We search 9 films with (110) faces for an ionisation energy of 5.61 eV, within 0.07 eV. One candidate is calculated at a time, with PBEsol in Quantum ESPRESSO. Earlier calculations give the band gap of every candidate. The values are listed below.

\begin{tabular}{lrrr}
\hline
candidate & crystal structure & film & band gap (eV) \\
\hline
Sc2Si2O7(110) & C2/m & 5.1 Å & 3.7 \\
ZnCd2Te3(110) & Cmc2\_1 & 13.2 Å & 1.4 \\
AgGaS2(110) & I-42d & 8.0 Å & 1.7 \\
BiVO4(110) & I4\_1/amd & 5.2 Å & 3.2 \\
CaCl2(110) & fluorite & 4.7 Å & 4.8 \\
PdPtS2(110) & Pmm2 & 9.0 Å & 0.2 \\
BaTe(110) & rock salt & 12.3 Å & 1.1 \\
RbK2Cl3(110) & I4/mmm & 9.5 Å & 4.9 \\
Hg2SeS(110) & – & 9 Å, S at the surface & 0.5 \\
\hline
\end{tabular}

In earlier results for films with (110) faces, the band gap and the ionisation energy mostly rise together. A larger band gap points to a higher ionisation energy. This guides the search. We start with BaTe(110). It gives 3.85 eV. Below the target, so we move to a larger band gap. Sc2Si2O7(110) has 3.7 eV and gives 7.00 eV. Too high. We pick a candidate with a smaller band gap, ZnCd2Te3(110) (1.4 eV). The result is 5.29 eV. A straight line through the last two results points to a band gap of about 1.8 eV. So AgGaS2(110), with 1.7 eV, is next. This gives 5.97 eV. No crystal was found. The band gap of the wanted crystal is expected to lie between 1.4 eV and 1.7 eV, given the results and the rule that guided the search. None of the remaining candidates falls there. The nearest value came from ZnCd2Te3(110): 5.29 eV. The search used four runs in total.